To determine the pressure at which LaYGa2O6 (P4/mmm) attains a density of 6.81 g/cm³, within 0.02 g/cm³, a series of PBE calculations was carried out in VASP. Calculations are available only at 0, 3, 6 and 12 GPa, so the search is confined to these settings.

The search begins at 3 GPa, where the value is 6.71 g/cm³.

It is known that pressure raises the density. As the result so far was too low, the search continued with 6 GPa, yielding 6.81 g/cm³. This is close enough to the target of 6.81 g/cm³, and the search ended after two runs.